The question addressed was at what strain along [11-20] under uniaxial stress the maximum zone-centre vibration frequency of NiO (R-3m) would be 728.6 cm⁻¹, with a tolerance of 0.5 cm⁻¹. It was answered by a series of rigid-ion Morse calculations in LAMMPS. Only the settings -2.25, -1.5, -0.75 and 0 % were accessible to the calculations.

Starting at 0 %, the calculation gave a value of 722.5 cm⁻¹. Because the opening run sat at an extreme of the range and its result fell short of the target, the search continued from the one side left open. Setting -0.75 % was tried next and yielded 725.6 cm⁻¹.

A linear estimate from the last two runs placed the target near -1.48 %. The run was made at the closest available setting, -1.5 %, and gave 728.7 cm⁻¹. This met the target of 728.6 cm⁻¹ within the tolerance, and no further runs were made.